We wanted to find the biaxial strain in the (001) plane at which LaYAl2O6 (P4/mmm) had a density of 5.66 g/cm³, give or take 0.02 g/cm³. For that we ran MACE-MPA-0 in MACE. Only the settings -1.5, 0, +1.5 and +3 % are admissible for the calculations.

At 0 %, the starting point, the calculation gave 5.87 g/cm³. Since stretching a crystal usually lowers its density, and our value was too high, we went to +1.5 % next. It came out at 5.76 g/cm³. The linear estimate from the last two runs put the target at about +2.9 %, so we went to +3 %, the nearest available setting. That gave 5.65 g/cm³. With 5.65 g/cm³ at +3 %, the target was met. That took three runs in total.

To keep track, we put all of those runs into one table, in the order we ran them.

| strain (%) | density (g/cm³) |
|---|---|
| 0 | 5.87 |
| 1.5 | 5.76 |
| 3 | 5.65 |